### Search for the pressure that gives GaAlAs2 (R3m) a target change in volume per atom

Sought: the pressure at which the change in volume per atom of GaAlAs2 (R3m) reaches -0.7 %, within 0.1 %. This is answered by calculations with r2SCAN in GPAW 26.7.0. Runs are restricted to the settings 0.5, 1, 1.5 and 2 GPa.

The first run is made at 1.5 GPa. Result: -1.9 %. This lies below the target. For a second point, the run at 1 GPa gives -1.3 %. A linear estimate from the last two runs puts the target near 0.50 GPa. The closest setting available is 0.5 GPa, which gives -0.7 %. This is within the tolerance of the target, and the search ends.